The aim is to find the biaxial strain in the (110) plane at which the minimum direct gap of Pb5Te2SeS2 (I4mm) equals 0.486 eV to within 0.010 eV. I use PBEsol calculations carried out with VASP. The settings available to me were 0, +0.8, +1.6 and +2.4 %, and I have no results in between.

My first run, at +1.6 %, gives 0.556 eV.

Since the result is too high and one run does not indicate the direction, I add a run at 0 %, which gives 0.460 eV.

A straight line through the last two runs reaches the target at about +0.43 %. The nearest available setting is +0.8 %, which gives 0.525 eV.

The search ended without a match. Between the adjacent settings 0 % and +0.8 %, the result passes through 0.486 eV, but neither run falls within the tolerance. Of the two, 0 % comes closest with 0.460 eV. Interpolating linearly, I estimate that the target corresponds to about +0.32 %.

For completeness, I list every run in the sequence in which it was carried out.

| strain (%) | minimum direct gap (eV) |
|---|---|
| 1.6 | 0.556 |
| 0 | 0.460 |
| 0.8 | 0.525 |